The mean nearest-neighbour distance of Ti2CrN3 (Immm) depends on the biaxial strain in the (001) plane. Which biaxial strain in the (001) plane gives 2.054 Å, within 0.001 Å? PBEsol calculations in GPAW 26.7.0 are used to find out. Runs are available only at -1.6, -0.8, 0, +0.8 and +1.6 %.

Run 1 at 0 % gives 2.058 Å. Current value: too high. It is known that stretching a crystal usually moves its atoms apart. That points to -0.8 %, which gives 2.054 Å. This meets the target of 2.054 Å. No further runs.